Screening films with (001) faces for a target ionisation energy

The search covers 9 films with (001) faces for an ionisation energy of 4.50 eV ± 0.10 eV. Each candidate is calculated separately with PBEsol in the unnamed plane-wave code. For each candidate, the mean nearest-neighbour distance is available from earlier calculations. The values are as follows.

```
candidate,crystal structure,film,mean nearest-neighbour distance (Å)
GeO2(001),P4_12_12,14.4 Å,1.73
PbTe(001),rock salt,16.1 Å,3.11
Cs2O(001),Pnnm,4.2 Å,2.73
Zr5Si5S4O16(001),–,"13 Å, S at the surface",1.80
Ba2CuP2S2O6(001),–,"13 Å, S at the surface",1.82
ZrSeO(001),P2_13,11.6 Å,2.22
ZnSnO3(001),C2/m,5.9 Å,1.93
LaBiO4(001),–,"10 Å, O at the surface",2.14
Ge2PbSe3(001),–,"9 Å, Ge at the surface",2.80
```

In earlier results for films with (001) faces, the mean nearest-neighbour distance and the ionisation energy mostly move in opposite directions. A candidate with a larger mean nearest-neighbour distance is therefore expected to have a lower ionisation energy.

ZnSnO3(001) is calculated first and gives 7.62 eV. Cs2O(001) follows, chosen for its larger mean nearest-neighbour distance of 2.73 Å. Result: 1.51 eV. From a straight line through the last two points, the target lies at a mean nearest-neighbour distance of roughly 2.34 Å. ZrSeO(001), with 2.22 Å, comes closest and gives 4.50 eV. This is close enough to 4.50 eV. The crystal sought has been found after three runs.